### Hf2SiC (Pmmn): the pressure that gives a chosen lattice parameter a

The lattice parameter a of Hf2SiC (Pmmn) is to be brought to 3.225 Å, within 0.003 Å, by choosing the pressure. The calculations use the unnamed code with PBE. Calculations can be done at 0, 3, 6 and 12 GPa and at no other setting.

At 0 GPa, the first run gives 3.256 Å. It is known that pressure usually shortens the lattice parameters. With the current value too high, the search continues at 6 GPa, which yields 3.225 Å. This is within the tolerance, and the search ends.